**Films with (110) faces: crystal with a given maximum atomic spin moment**

Task: among 9 films with (110) faces, find one with a maximum atomic spin moment of 3.45 μB (tolerance 0.09 μB). Method: r2SCAN, in the unnamed code, one candidate per run. All structures were first relaxed with PBEsol. Earlier calculations give the following values of density of states near the Fermi level for the candidates.

```
candidate      crystal structure                    film  DOS within 0.2 eV of the Fermi level (states/eV per atom)
MnNi2Sn(110)             Heusler                   4.2 Å                                                      0.696
NdB6(110)                  Pm-3m                   8.7 Å                                                      0.543
AlCoCu(110)                 I4mm                   4.0 Å                                                      0.672
AlFe2Rh(110)                   –  8 Å, Rh at the surface                                                      0.633
FeCo2Pt(110)                Pmmm                   6.3 Å                                                      0.930
NiAuPd2(110)                   –  8 Å, Au at the surface                                                      0.944
MnCoNiPd(110)               Pmm2                   6.3 Å                                                      0.615
MnGaCo2(110)             Heusler                   8.0 Å                                                      0.766
CoNiRu2(110)                Pmmm                   8.4 Å                                                      1.124
```

The choice is guided by earlier results for films with (110) faces, in which those with a higher density of states near the Fermi level mostly have a smaller maximum atomic spin moment. Starting with CoNiRu2(110), the maximum atomic spin moment comes out as 1.87 μB. Below the target, so the choice moves to a lower density of states near the Fermi level. MnGaCo2(110) (0.766 states/eV per atom) gives 3.47 μB. The result matches the target 3.45 μB, so this is the crystal looked for. The search stops after two runs.